# Sc2GaInSe6 (R3): finding the biaxial strain in the (0001) plane that gives a wanted mean nearest-neighbour distance

The aim here is to find the biaxial strain in the (0001) plane at which Sc2GaInSe6 (R3) has a mean nearest-neighbour distance of 2.6295 Å, to within 0.0020 Å. The runs were done with PBEsol in GPAW. Bear in mind that we can only look at -2, -1, 0, +1 and +2 %, since those are the settings for which runs can be done here.

Starting from 0 %, the first result is 2.6182 Å. The value so far is too low. Since stretching a crystal usually moves its atoms apart, the next setting to try is +2 %, which gives 2.6404 Å. A straight line through the last two runs reaches the target at about +1.0 %. The nearest available setting is +1 %, which gives 2.6288 Å. That meets the target within the tolerance, which ends the search after three runs.